**Screening crystals of space group Pnma for density**

Among 11 crystals of space group Pnma, one with a density of 10.10 g/cm³, to within 0.30 g/cm³, is sought. Each candidate is calculated in turn with PET-OMAD-S in UPET. Below, each candidate is listed with its known mean atomic mass.

```
candidate	mean atomic mass (u)
NbIrSi	104.4
HfNiSi	88.4
Mg3PN	23.6
TiPdSi	60.8
LiO	11.5
BaCO3	39.5
PbHBrO	76.0
TiSe	63.4
Sc2PbS4	60.8
SnS	75.4
SrCaSn	82.1
```

The choice among crystals of space group Pnma is guided by earlier results. Within crystals of space group Pnma, a higher mean atomic mass mostly comes with a higher density.

SrCaSn comes first and gives a density of 4.06 g/cm³. This is too low, so a crystal with a higher mean atomic mass is next: NbIrSi, at 104.4 u. It gives 11.84 g/cm³. A straight line through the last two points suggests a mean atomic mass of about 99.4 u, so HfNiSi, with 88.4 u, is next. It gives 10.28 g/cm³. This crystal satisfies the target, and no further candidates are needed.